Sc2GeTe4 (I-4m2): finding the biaxial strain in the (001) plane that gives a chosen volume per atom

For Sc2GeTe4 (I-4m2), the volume per atom depends on the biaxial strain in the (001) plane. Runs with MACE-MPA-0 in MACE 0.3.16 are used to find where it equals 30.760 Å³, within 0.060 Å³. The settings open to calculation are 0, +0.8, +1.6 and +2.4 %.

Starting at 0 %, we obtain 29.620 Å³. The current value is too low. Since stretching a crystal usually gives it more volume, the setting should move accordingly. The next run uses +1.6 %. Its value is 30.365 Å³.

The last two runs define a straight line. It meets the target at roughly +2.45 %, so the next run is at +2.4 %. The value is 30.748 Å³. This lies within the tolerance. The search ends here.